# Search for a specific density among crystals that contain silicon

Which of the 15 crystals that contain silicon has a density within 0.30 g/cm³ of 6.97 g/cm³? I calculated the candidates in turn with PBEsol, using the unnamed code. The candidates and their known mean atomic masses are as follows.

```
candidate      structure  mean atomic mass (u)
MgSiAsP       I2_12_12_1                    40
PdRuSi              Amm2                    79
LaSi                Cmcm                    83
Zn3SiGe2P6            C2                    46
SiO2                  P1                    20
Si5C3                 Cm                    22
CrSi2             P6_222                    36
Pd5Pt3Si4Ge4          Pm                    95
CoIr2Si6            Immm                    68
Si3Sn9O16           C222                    50
BaPt4Si4            I4/m                   114
MgZnSiGeP4           I-4                    39
Rh3Si2             P-3m1                    73
Hf2TiSi3           P-3m1                    82
Ti4Ni3PtSi4           Pm                    56
```

Among crystals that contain silicon, a higher mean atomic mass has generally gone together with a higher density in earlier results. The selection here is guided accordingly.

Starting with Pd5Pt3Si4Ge4, the result is 10.29 g/cm³. The value is too high. Moving to a lower mean atomic mass, the next candidate was Ti4Ni3PtSi4, with 56 u, and it gave 7.05 g/cm³. This crystal is therefore the one that was sought.